# Finding the share of Zn replaced by Cd that gives MgZnTe2 (P3m1) a chosen mean nearest-neighbour distance

For MgZnTe2 (P3m1), the mean nearest-neighbour distance depends on the share of Zn replaced by Cd. The search seeks a mean nearest-neighbour distance of 2.80 Å, within 0.01 Å. The calculations use GPAW 26.7.0 with r2SCAN. Runs can be made at 0, 33.3, 66.7 and 100 % only.

The first run, at 33.3 %, gives 2.71 Å. This falls short of the target. A second run is needed to find the direction. At 0 %, the value is 2.68 Å. The value moved away from the target. So 66.7 %, in the other direction, is tried next. It gives 2.74 Å. The last run came closer without reaching the target. The search continues to 100 %. This yields 2.81 Å. The result lies within the tolerance. No further runs were needed.